Which of the crystals that contain chromium has the wanted mean nearest-neighbour distance

A mean nearest-neighbour distance of 2.16 Å, within 0.02 Å, is sought among 11 crystals that contain chromium. The mean nearest-neighbour distance of each candidate is obtained separately from a MACE-MPA-0 calculation in MACE. The following table lists the candidates with the mean atomic mass of each, taken as known.

\begin{tabular}{lrr}
\hline
candidate & structure & mean atomic mass (u) \\
\hline
TiCrO4 & Pmn2\_1 & 27 \\
VCrWN3 & P3m1 & 55 \\
TaCr3CN3 & P3m1 & 49 \\
Cr3RuAs4 & P2/m & 70 \\
CrNi3 & Pmmn & 57 \\
CrC & rock salt & 32 \\
TaCrWAsP2 & Cm & 92 \\
Ta2CrN3 & P-62m & 76 \\
Cr2SnPbO8 & Immm & 46 \\
Ta3CrN4 & R-3m & 81 \\
HfCrMoN3 & I4mm & 61 \\
\hline
\end{tabular}

Within crystals that contain chromium, previous results suggest that a higher mean atomic mass usually comes with a larger mean nearest-neighbour distance, so the mean atomic mass serves as a guide.

First to be calculated is HfCrMoN3, which comes out at 2.07 Å.

That is too low, so a crystal with a higher mean atomic mass is chosen next: Ta2CrN3, whose mean atomic mass is 76 u. It gives 2.02 Å.

The result for Ta2CrN3 moved away from the target, against the rule of thumb, so the mean atomic mass is clearly not all that counts. The search continues nonetheless. Since the result lies below the target, the next candidate should have a higher mean atomic mass. The crystal TaCrWAsP2, with 92 u, gives 2.45 Å.

A straight line through the last two results puts the target at a mean atomic mass of about 81 u. Of the candidates left, Ta3CrN4 comes nearest, at 81 u, and gives 2.15 Å.

This meets the target of 2.16 Å within the tolerance, so this crystal is the match, after four runs.